For Cu2SiSe3 (Cc), we search for the biaxial strain in the (010) plane that brings the minimum direct gap to 0.717 eV, within 0.010 eV. Each run uses r2SCAN+D3(BJ) in VASP 6.6.1. The crystal structures come from an earlier relaxation with r2SCAN. Only the settings -2.4, -1.6, -0.8 and 0 % are available for a run, and the search stays within them.

The first run, at -0.8 %, gives 0.749 eV. We need a second point, because the value is too high and one run does not show the way. At -2.4 % we get 0.868 eV. The last two runs, joined by a straight line, point to about -0.37 %. At 0 %, the nearest available setting, we find 0.695 eV. Between -0.8 % and 0 %, which sit next to each other among the settings, the result crosses 0.717 eV. Neither value lies within the tolerance, so the search ends without a match. 0 % gives the nearest result, 0.695 eV. Interpolating linearly, the target falls at about -0.33 %.

We now gather the runs described so far into one table, keeping the order in which they are carried out.

| strain (%) | minimum direct gap (eV) |
|---|---|
| -0.8 | 0.749 |
| -2.4 | 0.868 |
| 0 | 0.695 |